Our task concerns BSb (single layer). We look for the biaxial strain in its plane at which its minimum optical phonon frequency is 95 cm⁻¹, within 1 cm⁻¹. The calculations use PBEsol and run in ABINIT. Only the following settings can be chosen for a run: -1, 0, +1 and +2 %.

At 0 %, the first calculation yields 108 cm⁻¹.

We are too high. A single run cannot show the right direction. The second run, at −1 %, gives 95 cm⁻¹. The result is close enough to the target of 95 cm⁻¹. We can stop the search now.